**Screening crystals that contain barium for a target band gap**

The goal is a band gap of 0.400 eV, within 0.100 eV. We test 16 crystals that contain barium one by one, using PBE in VASP 6.6.1.

Earlier calculations give the formation energy of each candidate:

```
candidate            formation energy (eV/atom)
BaSrPd4Sb4 (C2/m)                       -0.7640
Ba3Zr2SnO9 (P4/mmm)                     -2.9287
BaZnSeO (Pm)                            -1.6359
BaSnO3 (R32)                            -1.9525
BaTeCNCl (P2_1/m)                       -0.9438
Ba2SrZr2SnO9 (P3m1)                     -2.9341
BaCd3Se4 (Pm-3m)                        -0.6971
BaGaNi2Si (I4mm)                        -0.4327
BaSrHfTiO6 (F-43m)                      -3.2423
BaSr2Ti2SnO9 (P3m1)                     -2.8256
Ba2TaMnO6 (P4/mmm)                      -2.7092
Ba2NaLiAs2 (P-62m)                      -0.8962
Ba8Sb2AsP (Amm2)                        -0.7958
Ba3Cu3SiGe2 (R32)                       -0.3399
BaSnS3 (P6_3/mmc)                       -1.0081
Ba5Si3 (I4/mcm)                         -0.3269
```

The choice follows a trend from earlier results for crystals that contain barium: where the formation energy is higher, the band gap is mostly smaller.

For Ba3Cu3SiGe2, the first candidate, the band gap is 0.000 eV. Below the target, the search moves to a lower formation energy and takes BaCd3Se4 (-0.6971 eV/atom). This gives 0.000 eV. Since the value is too low, we try BaSnS3. Its formation energy of -1.0081 eV/atom is lower. The result is 0.436 eV. This crystal matches the target of 0.400 eV. No further candidates are needed.